Screening films that contain yttrium for a target ionisation energy

I looked for an ionisation energy of 3.34 eV, within 0.07 eV, among 12 films that contain yttrium. Each candidate was calculated in turn, using PBE in VASP. From earlier calculations, the candidates have the following band gaps.

\begin{tabular}{lrrr}
\hline
candidate & crystal structure & film & band gap (eV) \\
\hline
Y2Si3N4O3(100) & P-42\_1m & 3.8 Å & 2.548 \\
YScAlN3(11-20) & P3m1 & 8.0 Å & 0.797 \\
KYS2(11-20) & R-3m & 6.1 Å & 1.816 \\
YSc4N5(001) & I4/m & 9.2 Å & 0.168 \\
Y2Si2O7(110) & C2/m & 5.4 Å & 3.680 \\
YPbPS(110) & P4/mmm & 5.8 Å & 0.327 \\
LaLu2YO6(11-20) & – & 8 Å, Y at the surface & 2.614 \\
Y4CdAs4S(11-20) & R3m & 9.0 Å & 1.141 \\
YZnAsO(100) & P4/nmm & 4.0 Å & 1.019 \\
YIrC2(110) & Amm2 & 8.5 Å & 0.268 \\
YSc2In2N5(110) & I4mm & 4.7 Å & 0.176 \\
NaYO2(11-20) & R-3m & 5.1 Å & 1.874 \\
\hline
\end{tabular}

I chose by band gap. In earlier results for films that contain yttrium, crystals with a larger band gap mostly have a higher ionisation energy.

YSc2In2N5(110) came first, with a result of 3.71 eV. The value was too high, so the next candidate needed a smaller band gap. YSc4N5(001) has 0.168 eV. Its result was 3.38 eV. This one fits, so I stopped here.